Finding the biaxial strain in the (100) plane that gives Al2Ga2AsP3 (Pm) a wanted maximum zone-centre phonon frequency without LO shift

The task: find the biaxial strain in the (100) plane at which Al2Ga2AsP3 (Pm) has a maximum zone-centre phonon frequency without LO shift of 418.48 cm⁻¹, to within 1.00 cm⁻¹. Each run is a PBEsol calculation in VASP. Only the settings 0, +1.2, +2.4 and +3.6 % are available for runs.

The first run, at 0 %, gives 430.02 cm⁻¹. The first result, taken at an end of the range, was too high. That leaves settings on one side only, so we go on with +2.4 %, which yields 405.79 cm⁻¹.

A straight line through the last two runs reaches the target at about +1.1 %. The nearest available setting is +1.2 %, which gives 418.21 cm⁻¹. The result is within the tolerance, so no more runs are needed. The search took three runs.